This search targets an ionisation energy of 4.76 eV (within 0.04 eV) among 14 films that contain phosphorus. I calculate candidates one by one with PBE in VASP. The mean nearest-neighbour distance of each candidate is known from earlier calculations and is listed in the table below.

```
candidate	crystal structure	film	mean nearest-neighbour distance (Å)
AlGaSbP(11-20)	P3m1	8.3 Å	2.4356
AlIn2As2P(010)	Cm	6.3 Å	2.4812
AlIn2P3(11-20)	P3m1	6.2 Å	2.4529
ZnP2O6(001)	C2/c	4.7 Å	1.5675
In3SbAsP(100)	Imm2	4.4 Å	2.6093
In2AsP(110)	I-42d	8.6 Å	2.5844
GaCuPCl(11-20)	R3m	3.9 Å	2.2133
AlGa2P3(100)	Cmc2_1	17.5 Å	2.3615
Al2Ga3As3P2(100)	Imm2	4.0 Å	2.3526
Al4SbAsP2(11-20)	R3m	8.1 Å	2.4209
B3SbP2(11-20)	P3m1	8.5 Å	1.9871
In5As2P3(11-20)	R3m	4.3 Å	2.5481
Na3P(0001)	P6_3/mmc	4.4 Å	2.8912
Ga2In2AsP3(11-20)	R3m	6.1 Å	2.4381
```

Earlier results for films that contain phosphorus show that those with a larger mean nearest-neighbour distance mostly have a lower ionisation energy. I use this trend to guide the choice of the next candidate.

1. I start with ZnP2O6(001), whose ionisation energy comes out as 8.26 eV.
2. The value lies above the target, so I select In5As2P3(11-20), with a larger mean nearest-neighbour distance of 2.5481 Å. I find 5.28 eV.
3. A linear estimate from the last two points gives a mean nearest-neighbour distance of about 2.7192 Å. I therefore calculate In3SbAsP(100), with 2.6093 Å the closest remaining, and get 4.76 eV.

This crystal is the one sought, as its value is close enough to 4.76 eV to meet the tolerance.